Among 13 films with (0001) faces, the aim is to find one whose ionisation energy equals 7.066 eV to within 0.100 eV. Candidates are calculated one after another with PBEsol in Quantum ESPRESSO. The following table reports the band gap of each candidate from earlier calculations.

```
candidate       crystal structure                     film  band gap (eV)
Si(0001)                 P6_3/mmc         12.6 Å, H-capped            0.6
Zr2HfS6(0001)               P-3m1                    8.7 Å            0.4
GaIn3O6(0001)                   –  10 Å, Ga at the surface            1.7
LaCl3(0001)                P6_3/m                    8.6 Å            4.0
Sb(0001)                     R-3m                    3.7 Å            0.9
TiZnO3(0001)                  R-3                   13.8 Å            3.1
La2O3(0001)                 P-3m1                    6.0 Å            3.9
In2O3(0001)                  R-3c                   14.5 Å            1.2
SiSn(0001)                  P-6m2          7.0 Å, H-capped            0.5
CaCd2Sb2(0001)                  –   8 Å, Cd at the surface            0.6
Ga2O3(0001)                  R-3c                    4.5 Å            2.4
ScIn3O6(0001)                   –  10 Å, Sc at the surface            2.0
MgGeO3(0001)                  R-3                   18.3 Å            3.8
```

For films with (0001) faces, earlier results indicate that the band gap and the ionisation energy mostly rise together: a larger band gap tends to accompany a higher ionisation energy. The choice of candidates follows this. Starting with La2O3(0001), the ionisation energy is found to be 5.628 eV. This result is too low, so the next candidate has a larger band gap: LaCl3(0001), with 4.0 eV. It gives 7.055 eV. This crystal matches the target 7.066 eV, so the search stops here after two runs.